A chosen strain normal to the plane for Pd2Pt2Si3Ge (Pm), reached by varying the biaxial strain in the (001) plane

The target for Pd2Pt2Si3Ge (Pm) is a strain normal to the plane of −1.887 %, within 0.200 %. The setting to find is the biaxial strain in the (001) plane, and PBE calculations in CP2K are used for it. Keep in mind that runs are restricted to -2, -1, +1 and +2 %.

Run one is at −2 % and yields 2.043 %. The value so far is too high. Since a crystal that is stretched in a plane usually gets thinner across it, the next setting to try is −1 %. It gives 0.994 %. The last two runs, joined by a straight line, point to about +1.7 %. So the next run is at +2 %, the nearest setting available, and it gives −1.901 %. That is within the tolerance, so the search stops here.